### Searching among sheets that contain tin for a chosen electron affinity

Out of 9 sheets that contain tin, one is sought whose electron affinity equals 5.364 eV within 0.100 eV. The electron affinity is computed candidate by candidate with WC in Quantum ESPRESSO 7.5. All calculations start from structures that had been relaxed with PBEsol. The table below lists the band gap for each candidate. These values come from earlier calculations.

| candidate | band gap (eV) |
|---|---|
| Hf2SnS6 | 1.04 |
| Pt3SnSe8 | 0.98 |
| SnSiO3 | 3.76 |
| NiSnBr4 | 0.41 |
| SnBi2Te4 | 0.71 |
| SnPbSeS | 1.03 |
| SnS | 1.26 |
| HfSnO3 | 3.49 |
| GeSn2S3 | 1.33 |

For sheets that contain tin, the electron affinity has mostly decreased as the band gap increased in earlier results. The choice of the next candidate follows this pattern.

For the first candidate, HfSnO3, the electron affinity is 2.005 eV. Since the result is too low, a candidate with a smaller band gap is chosen. NiSnBr4 has a band gap of 0.41 eV and gives 5.317 eV. This crystal is therefore the one sought, and the search ends.